Which of the crystals of space group P2_1 that contain oxygen has the wanted minimum optical phonon frequency

Which of 10 crystals of space group P2_1 that contain oxygen has a minimum optical phonon frequency of 119.4 cm⁻¹, within 3.0 cm⁻¹? Candidates are calculated one by one with PBEsol in the unnamed code. Known from earlier calculations, the volume per atom values of the candidates are as follows.

```
candidate  volume per atom (Å³)
CsPH2O4                    14.5
ScTaO4                     10.8
YTaO4                      11.7
LuNbO4                     11.5
LuTaO4                     11.5
ScNbO4                     10.8
WMoO6                      13.8
YNbO4                      11.8
NbAlO4                      9.8
SiCO4                       9.9
```

In earlier results on crystals of space group P2_1 that contain oxygen, volumes per atom and minimum optical phonon frequencies mostly move in opposite directions: a larger volume per atom, a lower minimum optical phonon frequency. That guides the choice.

First up: CsPH2O4. Result: 30.9 cm⁻¹. Below target, so ScTaO4 is chosen for its smaller volume per atom of 10.8 Å³. It yields 120.8 cm⁻¹. This is the crystal that was looked for.